We search for the strain along the line at right angles to a shortest lattice vector under uniaxial stress that brings the film height of PbBi2Se4 (single layer) to 10.55 Å. The tolerance is 0.01 Å. All runs use PBEsol in GPAW. Calculations can be done for 0, +1, +2 and +3 % and for no other setting.

The search begins with a run at +3 %, which gives 10.42 Å. The first run sat at the edge of the available settings. Its value came out too low. All remaining candidates lie on one side, and +2 % is next. It yields 10.46 Å.

By a linear estimate, the target lies at about −0.2 %. The next run is at 0 %, the nearest available setting. It yields 10.54 Å. This falls within the tolerance of the target value, 10.55 Å. The search ends after three runs.